This part of the data set asks at which thickness of a film with (110) faces the band gap of BaTe (rock salt) reaches 2.294 eV, within 0.060 eV. The answer comes from calculations with PBEsol in GPAW. The settings covered by the runs are 4.9, 9.8, 14.7 and 19.7 Å. No other settings can be checked with this data.

A first run is made at 14.7 Å. It gives 1.265 eV. Too low so far. A second point is needed to find the direction, and the run at 19.7 Å gives 1.179 eV. The last step went the wrong way, so the next run is at 9.8 Å, on the other side. It gives 1.471 eV. The last step went the right way but not far enough, so the next run is at 4.9 Å, further on. It gives 2.284 eV. At 4.9 Å, the value of 2.284 eV is close enough to 2.294 eV, and the search stops there after four runs.